We want to find the pressure that brings the Young's modulus of LaP (rock salt) to 120.7 GPa, within 0.8 GPa. The Young's modulus is calculated with PBEsol, using VASP 6.6.1. Only the settings 0, 2, 4, 6 and 8 GPa can be used for the calculations.

Starting at 0 GPa, the calculation gives 116.5 GPa. The starting setting sat at the edge of what is available, and the value it produced is too low. That leaves only settings on one side. Running 2 GPa next gives 121.3 GPa. The value falls within the tolerance of the target, which completes the search in two runs.